**Finding a match for a specified effective hole mass among crystals of space group P3m1**

We searched among 11 crystals of space group P3m1 for one with an effective hole mass of 0.68 mₑ, within 0.02 mₑ, calculating the effective hole mass with WC in FLEUR for one candidate at a time. The structures entering the calculations were taken from an earlier relaxation with PBEsol. For each candidate, the minimum direct gap obtained in earlier calculations is given in the table below.

```
candidate   minimum direct gap (eV)
Si3PbC4                         1.1
AlGaInP3                        1.0
InBN2                           0.8
Ga2BP3                          0.9
MgPb2SeS2                       1.5
Zn2Cd2SeS3                      0.7
SiSnC2                          2.0
ScAl2GaN4                       2.9
AlBP2                           1.2
Al3AsP2                         2.3
CaZnSe2                         1.3
```

Since earlier results for crystals of space group P3m1 show that a larger effective hole mass is mostly found where the minimum direct gap is larger, the search was directed accordingly.

The initial calculation, for Ga2BP3, gives 0.24 mₑ. This is below the target, so we turned to a crystal with a larger minimum direct gap, namely ScAl2GaN4 (2.9 eV), which gives 0.69 mₑ. This candidate is accordingly the crystal in question, which brought the search to an end.